# A wanted density of states near the Fermi level for Ru (hcp), reached by changing the thickness of a film with (0001) faces

Goal: the thickness of a film with (0001) faces at which the density of states near the Fermi level of Ru (hcp) reaches 1.17 states/eV per atom, within 0.01 states/eV per atom. Calculations use r2SCAN+rVV10 in VASP 6.6.1. Calculations can be done for 4.3, 8.6, 12.9 and 17.2 Å and for no other settings.

At 17.2 Å, the first calculation gives 0.93 states/eV per atom. Run one was at an extreme setting. The value was below the target. Only one direction is left to search. 12.9 Å was tried next. Result: 0.95 states/eV per atom. The last step went the right way but not far enough. The next run is at 8.6 Å. It gives 1.16 states/eV per atom. This lies within the tolerance. The search ends.

Below is the full list of runs, kept in the order they were made.

```
thickness (Å)  DOS within 0.2 eV of the Fermi level (states/eV per atom)
17.2                                                                0.93
12.9                                                                0.95
8.6                                                                 1.16
```